Goal: find the thickness of a film with (11-20) faces at which AlBP2 (P3m1) has a mean nearest-neighbour distance of 1.98 Å within 0.01 Å, using PBEsol calculations in GPAW. Runs are possible only at 3.5, 7, 10.5 and 13.9 Å.

At 7 Å, the first run gives 2.04 Å. With the value above target and no direction yet known, a run at 10.5 Å follows and yields 2.05 Å.

Since the last step moved away from the target, the next run is at 3.5 Å on the other side, giving 1.98 Å. The target of 1.98 Å is met within the tolerance, and the search is complete after three runs.